**Search over number of layers for the electron affinity of PtS2 (CdI2 type)**

PtS2 (CdI2 type), electron affinity. Want 4.861 eV, within 0.020 eV. Will scan number of layers. PBE+D3(BJ) calculations in GPAW. Settings are limited to 1, 2, 3 and 5 layers. Other values cannot be run.

First run at 2 layers: 4.753 eV.

Too low. Probe at 1 layer to find the direction. It gives 4.568 eV.

Direction was wrong. Other side, 5 layers, gives 4.955 eV.

Between 2 layers and 5 layers, then. Ran 3 layers. Result: 4.859 eV.

This meets the target of 4.861 eV. Done after four runs.